### Tuning the Poisson's ratio of MgCl2 (CdI2 type) by share of Mg replaced by Cd

At which share of Mg replaced by Cd does the Poisson's ratio of MgCl2 (CdI2 type) equal 0.2875, within 0.0020? SevenNet-0+D3(BJ) calculations in SevenNet 0.13.0 are used to answer this. Runs are available at 0, 33.3, 66.7 and 100 % and at no intermediate or further settings.

The run at 0 % is the first and gives 0.2492. The first run used a setting at one end of the available range, and the result was too low. Only settings on one side are therefore left, and 33.3 % was run next. It gave 0.2750. The last step did not go far enough, although the direction was correct. The run at 66.7 % gives 0.2865. This is within the tolerance, so the search ends after three runs.